Among 9 crystals of four elements, a crystal is sought whose band gap is 2.9 eV ± 0.1 eV. Candidates are calculated one by one with HSE03 in VASP. Structures: relaxed with PBE prior to these calculations.

Known mean atomic mass of the candidates:

```
candidate           mean atomic mass (u)
Cs2GePbI6 (P4/mmm)                130.71
KCuWN2 (P-4m2)                     62.90
HfTiSi2O8 (Cmmm)                   34.21
HfTi2Pb3O9 (Pmm2)                  69.32
CaMoGeO6 (P312)                    33.85
TaFePb2O6 (Fm-3m)                  74.72
AlBiAsP (Pmm2)                     85.46
La3Ti2N3O4 (Immm)                  51.54
Zn4Te2SeS (P3m1)                   78.47
```

The choice is guided by earlier results for crystals of four elements, in which a higher mean atomic mass was mostly accompanied by a smaller band gap.

The first candidate is KCuWN2, with a band gap of 0.0 eV. The result falls short of the target. The next candidate has a lower mean atomic mass: CaMoGeO6 (33.85 u), giving 2.9 eV. The tolerance is met, and this crystal is the one looked for. The search took two runs.